A screen of silicon-doped crystals for a chosen maximum gap near the Fermi level

Which of 8 silicon-doped crystals has a maximum gap near the Fermi level of 3.3 eV, within 0.1 eV? We calculate the maximum gap near the Fermi level one candidate at a time with HSE06 in the unnamed plane-wave code. Known values of the distance to the site's neighbours, taken from earlier calculations, are given for all candidates in the table.

```
candidate	crystal structure	defect	mean distance to neighbours (Å)
MgTe	wurtzite	Si-doped, cell of 36 atoms	2.7352
CaC2	C2/m	Si-doped, cell of 72 atoms	1.6662
Sc2Ge2O7	C2/m	Si-doped, cell of 33 atoms	1.6355
ZnTe	zinc blende	Si-doped, cell of 32 atoms	2.8324
Ca3SnO	Pm-3m	Si-doped, cell of 40 atoms	3.3681
SrTiO3	I4/mcm	Si-doped, cell of 40 atoms	2.3467
ZnSnAs2	I-42d	Si-doped, cell of 32 atoms	2.3990
ZnGeN2	Pna2_1	Si-doped, cell of 32 atoms	2.2660
```

Among silicon-doped crystals, a larger distance to the site's neighbours has mostly gone with a smaller maximum gap near the Fermi level in earlier results, and the search uses this as a guide.

A first run on Si-doped ZnSnAs2 yields 0.8 eV. The value lies below the target. Next is Si-doped CaC2, whose distance to the site's neighbours of 1.6662 Å is smaller, and it gives 2.2 eV. With the result too low, we turn to Si-doped Sc2Ge2O7, which has a smaller distance to the site's neighbours (1.6355 Å). Result: 6.5 eV. A distance to the site's neighbours between 1.6355 Å and 1.6662 Å is what the results so far and the search rule ask for. None of the untried candidates has one, so the search closes without a hit. The nearest value was 2.2 eV, for Si-doped CaC2.